### Selecting among crystals that contain zirconium by volume per atom

This section follows a search through 14 crystals that contain zirconium for a volume per atom of 12.41 Å³, with a tolerance of 0.50 Å³, where each candidate was calculated in turn with MACE-MPA-0 in MACE. The mean atomic mass, already known for each candidate, is listed in the following table.

```
candidate   structure  mean atomic mass (u)
ZrHf5N6          C2/m                 88.98
ZrSiO4       P2_12_12                 30.55
ScZr2TaO8         I-4                 44.70
ZrTi4N5          R-3m                 35.27
ZrCoSi2Ge2        R3m                 58.60
ZrTeH2O6          R-3                 31.68
Ca3ZrAs2C       P-6m2                 53.33
Zr2FeB2        P4/mbm                 51.98
Zr2HfN3        P2_1/m                 67.16
ZrHfSi4          P2/c                 63.68
BaSrZrHfO6   P4_2/mmc                 59.07
ZrH2         fluorite                 31.08
ZrMoCS          P-6m2                 57.81
YZrPt2           Amm2                142.57
```

Among crystals that contain zirconium, a higher mean atomic mass has mostly gone along with a larger volume per atom in earlier results, which served as a guide in this search.

The first candidate is ZrCoSi2Ge2, whose volume per atom comes out as 16.49 Å³.

Being too high, the result leads to ZrTeH2O6, a candidate with a lower mean atomic mass of 31.68 u. Its calculation gives 9.63 Å³.

A linear estimate from the two latest results places the target near a mean atomic mass of 42.59 u, so ScZr2TaO8, whose mean atomic mass of 44.70 u is the closest among those remaining, is next. It gives 11.50 Å³.

A linear estimate based on the last two results suggests a mean atomic mass of about 51.04 u. The nearest remaining candidate is Zr2FeB2, at 51.98 u, with a result of 12.64 Å³.

This crystal meets the target within the tolerance and ends the search.